Calculations with PET-OMat-S in UPET are used to determine the biaxial strain in the (001) plane at which the strain normal to the plane of FeNi (Cm) equals −2.283 %, within 0.200 %. The settings at which a calculation may be performed are restricted to -2, -1, +1 and +2 %.

At −2 %, the calculation yields 2.135 %. It is known that a crystal that is stretched in a plane usually gets thinner across it. With the current value too high, the setting is therefore moved to +1 %, and −1.082 % is obtained. From a linear estimate based on the last two results, the target should be reached near +2.1 %. The run is therefore made at +2 %, the closest setting available, and −2.178 % is obtained. The target of −2.283 % is thus met within the tolerance, and the search is complete after three runs.